### A crystal with a chosen product of resistivity and mean free path among crystals of space group P4/mmm that contain ruthenium

Target: a product of resistivity and mean free path of 4.578 ×10⁻¹⁶ Ω m², within 0.400 ×10⁻¹⁶ Ω m². The candidates are 10 crystals of space group P4/mmm that contain ruthenium. Their product of resistivity and mean free path is calculated one by one with PBE in VASP. Earlier calculations supply the volume per atom. The table gives it for every candidate.

```
candidate   volume per atom (Å³)
Al2CoCuRu2                  12.8
Ru2SiGe                     13.3
Ti2TaRu3                    15.0
NbCo2Ru                     12.9
Ti2AlRu                     15.4
Al2CoRu                     12.7
TaAl2Ru3                    14.4
Co2NiRu                     11.7
Co2IrRu                     12.4
HfRu2Ge                     15.5
```

Earlier results cover crystals of space group P4/mmm that contain ruthenium. In them, a larger product of resistivity and mean free path usually accompanies a larger volume per atom. That trend guides which candidate comes next. The opening candidate is NbCo2Ru, with a result of 6.811 ×10⁻¹⁶ Ω m². The result is above the target. So a crystal with a smaller volume per atom comes next: Co2IrRu, at 12.4 Å³. It yields 4.619 ×10⁻¹⁶ Ω m². That is the crystal looked for. No further candidates are needed.